Finding the biaxial strain in the (0001) plane that gives NbW3S8 (P-6m2) a target density

At which biaxial strain in the (0001) plane does the density of NbW3S8 (P-6m2) come to 7.362 g/cm³, within 0.020 g/cm³? Calculations with GFN1-xTB in tblite answer the question. Runs exist only at the following settings: -3, -2, -1 and 0 %.

The first run, at −2 %, gives 7.613 g/cm³. The value so far is too high. Since stretching a crystal usually lowers its density, the search moves to −1 %, which gives 7.486 g/cm³. Drawing a straight line through the last two results, we expect the target at about 0.0 %. The run at 0 %, the nearest option, yields 7.361 g/cm³. That matches the target of 7.362 g/cm³ within the tolerance, and the search ends after three runs.